# Setting the surface energy of TaNbP2 (P-6m2) by adjusting the thickness of a film with (11-20) faces

At what thickness of a film with (11-20) faces does TaNbP2 (P-6m2) get a surface energy of 2.44 J/m², within 0.01 J/m²? Calculations with PBE in ABINIT answer that. Runs were only possible at 5, 6.6, 8.3 and 10 Å, so the answer is limited to those points.

First try: 6.6 Å, which gives 2.39 J/m².

To see which way to go from a value that is too low, a second run at 10 Å is needed. It gives 2.44 J/m². Close enough: the result is within tolerance, and two runs were needed in total.